We look for the strain along [11-20] under uniaxial stress that gives BiSbTe3 (P3m1) a volume per atom of 33.96 Å³, within 0.02 Å³. Each run is a rev-vdW-DF2 calculation in VASP 6.6.1. Runs were possible at a fixed set of settings only. These were 0, +1.5, +3 and +4.5 %.

The search begins at 0 %, with a result of 33.69 Å³.
The current value is too low. Here the physics helps, since stretching a crystal usually gives it more volume. The next setting is therefore +3 %. It gives 33.97 Å³.
That meets the target of 33.96 Å³, so the search is over.